Among 8 crystals that contain sodium, which one has a band gap close to 4.5 eV? We accept anything within 0.2 eV. Each run is a rev-vdW-DF2 calculation in CP2K 2026.2. All structures had already been relaxed with r2SCAN. The values here were calculated on those structures. One thing is known in advance: the mean atomic mass. This table gives it for each candidate.

```
candidate	structure	mean atomic mass (u)
NaMgF3	Pnma	21
NaPF4	R-3m	22
Na2Hf3Cl8	R3m	67
NaAsF4	R-3m	29
Ba3NaP	P6_3/mmc	93
Ba6Na2PN	P-3m1	91
NaSbF4	R-3m	37
NaScF4	R-3m	24
```

For crystals that contain sodium, a higher mean atomic mass mostly goes with a smaller band gap. That is what earlier results show. So it guides which candidate we pick.

1. First up is NaSbF4, which gives 3.8 eV.
2. Too low. We move to NaAsF4, whose mean atomic mass is lower at 29 u. That gives 4.0 eV.
3. Below target. We go to NaScF4, with its lower mean atomic mass of 24 u, and get 6.2 eV.

Start with the rule that guided the search. Combined with our results, it says the mean atomic mass should lie between 24 u and 29 u. Then compare that with the candidates still untried. There is no overlap. The nearest we came was 4.0 eV, for NaAsF4. So we stop here without finding the crystal we wanted.